The question here is at which share of Ge replaced by As the lattice parameter b of Si3Ge4Sn (Pmm2) reaches 8.286 Å, within 0.010 Å. We'll answer it with r2SCAN calculations in VASP. We can only run it at 0, 6.25, 12.5 and 25 %, so those are the settings to pick from.

We start at 12.5 % and get 8.225 Å. We're under the target. To see which way things go, we try 25 %, and that gives 8.281 Å. That lands inside the tolerance around the target of 8.286 Å, so we stop.